Among 12 crystals that contain strontium, one is sought whose Debye temperature equals 574.52 K to within 3.00 K. Candidates are calculated in turn with rigid-ion Morse, using LAMMPS 22 Jul 2025. The candidates, together with their known mean atomic mass, are as follows:

\begin{tabular}{lr}
\hline
candidate & mean atomic mass (u) \\
\hline
SrCaO2 (P4/nmm) & 39.9 \\
BaSr2Ti3O9 (P-3m1) & 40.0 \\
BaSrZr2O6 (Fm-3m) & 50.3 \\
Ba2SrZr2SnO9 (Cmmm) & 53.8 \\
Sr4ZrTi3O12 (Im-3m) & 38.9 \\
BaSr2Zr2SnO9 (Cmmm) & 50.5 \\
SrCaTi2O6 (Fm-3m) & 31.9 \\
BaSrZrSnO6 (P4/nmm) & 53.1 \\
Sr3ZrTi2O9 (P-3m1) & 39.6 \\
BaSrGe2O6 (Fm-3m) & 46.6 \\
Ba2SrZr3O9 (P-3m1) & 52.0 \\
Sr2SiGeO6 (Pmma) & 37.2 \\
\hline
\end{tabular}

Among crystals that contain strontium, a higher mean atomic mass has generally gone together with a lower Debye temperature in earlier results, and the search makes use of this.

1. Starting with BaSr2Zr2SnO9, one obtains a Debye temperature of 555.81 K.
2. The value lies below the target. The search therefore turns to BaSrGe2O6, whose mean atomic mass of 46.6 u is lower, and obtains 572.53 K.

This value agrees with the target of 574.52 K within the tolerance, so this crystal is the one sought.